# Searching crystals that contain titanium for a target effective hole mass

I looked for a crystal among 9 crystals that contain titanium with an effective hole mass of 0.61 mₑ, give or take 0.02 mₑ. Each candidate was calculated in turn with WC in FLEUR MaX-R8.1. Structure relaxation was done earlier with r2SCAN, and I kept those structures here. For each candidate, the band gap from earlier calculations is as follows.

| candidate | structure | band gap (eV) |
|---|---|---|
| ZrTiSn2O6 | Fm-3m | 1.72 |
| HfTiPb2O6 | R3m | 2.54 |
| HfTiO4 | R-3m | 1.48 |
| TiNiSn | half-Heusler | 0.45 |
| TiSnPb2O6 | P4/mmm | 2.28 |
| TiAl2Ru | F-43m | 0.46 |
| ZrTiPb2O6 | Fm-3m | 2.34 |
| HfTiPb2O6 | P4mm | 2.42 |
| TiInAu | half-Heusler | 0.43 |

I chose the next candidate using a trend from earlier results for crystals that contain titanium: where the band gap is larger, the effective hole mass is mostly smaller. I started with TiInAu, which gives 0.97 mₑ. That is too high, so next is a crystal with a larger band gap: TiSnPb2O6, with 2.28 eV. It gives 0.52 mₑ. A straight line through the last two results puts the target at a band gap of about 1.91 eV. The nearest candidate left is ZrTiSn2O6 (1.72 eV), and it gives 0.37 mₑ. For ZrTiSn2O6 the value went the wrong way despite its band gap. The rule of thumb does not hold every time, and I carried on. To bring the value up I chose TiAl2Ru, with a smaller band gap (0.46 eV). It gives 0.61 mₑ. That matches the target of 0.61 mₑ within the tolerance, so this crystal is the one, found after four runs.